The objective was a density of states near the Fermi level of 0.594 states/eV per atom, within 0.020 states/eV per atom, from one of 8 crystals that contain cobalt. Candidates were calculated one after another in CP2K with PBEsol.

Earlier calculations had given the following values of mean nearest-neighbour distance for the candidates.

```
candidate          mean nearest-neighbour distance (Å)
CoPdSi4 (P4/mmm)                                 2.347
Al2Co (I4/mmm)                                   2.485
NbCoIrRu (Pmmm)                                  2.670
CoNiSi4 (P4/mmm)                                 2.307
Mn2CoNi (P4/mmm)                                 2.470
FeCo2Si6 (P-3m1)                                 2.306
CoPtSi4 (P4/mmm)                                 2.351
Al5CoNi3Cu (P4mm)                                2.481
```

For crystals that contain cobalt, earlier results indicated that the density of states near the Fermi level was mostly higher where the mean nearest-neighbour distance was larger. The search made use of this. CoNiSi4 was calculated first. Its density of states near the Fermi level came out at 0.188 states/eV per atom. With the result too low, the search moved to a larger mean nearest-neighbour distance: Al2Co (2.485 Å), which gave 0.474 states/eV per atom. Since the value fell short of the target, NbCoIrRu was chosen for its larger mean nearest-neighbour distance of 2.670 Å. The result was 0.867 states/eV per atom. The search was closed after three runs with no crystal found. The guiding rule and the results placed the required mean nearest-neighbour distance between 2.485 Å and 2.670 Å. No remaining candidate had a mean nearest-neighbour distance in that interval. The nearest value recorded was 0.474 states/eV per atom, for Al2Co.